## Selection by ionisation energy from films that contain silicon

This section searches 12 films that contain silicon for an ionisation energy of 5.185 eV ± 0.090 eV. Calculations use PBEsol in VASP, one candidate at a time. For each candidate, the band gap from earlier calculations is listed below.

| candidate | crystal structure | film | band gap (eV) |
|---|---|---|---|
| Si6SnC(11-20) | R3m | 3.7 Å | 0.18 |
| GaSiO3(11-20) | P-31m | 7.0 Å | 3.22 |
| NaScSi2O6(001) | C2/c | 5.1 Å | 2.76 |
| TiSiN2O(010) | Cc | 8.7 Å | 1.76 |
| Si3GeC2(110) | C222_1 | 13.6 Å | 0.53 |
| Si3Sn(11-20) | R3m | 6.1 Å, H-capped | 1.37 |
| CsRbSiI5Br(010) | Imm2 | 4.0 Å | 1.01 |
| BaTlSiH(11-20) | P3m1 | 9.0 Å | 0.45 |
| SiGe(100) | C2/c | 9.6 Å, H-capped | 1.01 |
| Ca4SiGe(101) | P4/mmm | 16.4 Å | 0.56 |
| SiSn(11-20) | wurtzite | 8.4 Å, H-capped | 1.47 |
| ZnSiN2(11-20) | R-3m | 7.1 Å | 0.27 |

Among films that contain silicon, a larger band gap has mostly gone with a higher ionisation energy in earlier results, and the search uses this.

For Si3Sn(11-20), the first candidate, the calculation gives 4.789 eV. This is too low, so a crystal with a larger band gap is next: TiSiN2O(010), with 1.76 eV. It gives 5.138 eV. The crystal sought has been found, after two runs.